The question is at which biaxial strain in the (001) plane the volume per atom of Cu2GeSe3 (Imm2) reaches 21.493 Å³, within 0.020 Å³. Calculations with r2SCAN in the unnamed code answer it. Runs are possible only at the following settings: -1, -0.5, 0, +0.5 and +1 %.

A first run at 0 % gives 21.571 Å³. Status: the value is too high. Known relation: stretching a crystal usually gives it more volume. Next setting: −1 %. Result: 21.405 Å³. The last two results define a straight line. It meets the target near −0.47 %. The next run is at −0.5 %, the nearest available setting, and gives 21.489 Å³. The condition is fulfilled. No further runs are needed.

Below, the runs are listed in the order in which they were carried out.

```
strain (%)  volume per atom (Å³)
0                         21.571
−1                        21.405
−0.5                      21.489
```